We want the biaxial strain in the (001) plane at which Li2TaNbO6 (I4mm) has a mean nearest-neighbour distance of 1.9412 Å, within 0.0008 Å. The calculations for this are done with PBEsol in ABINIT 10.8.3. We can only run the calculations at the following settings: -0.75, 0, +0.75 and +1.5 %. Values in between are not available.

For a start, we try +0.75 %, which gives 1.9350 Å. Our result is too low, so we need to move the setting. We know that stretching a crystal usually moves its atoms apart. That points us to +1.5 %, which gives 1.9407 Å. This falls within the tolerance, so the search is finished.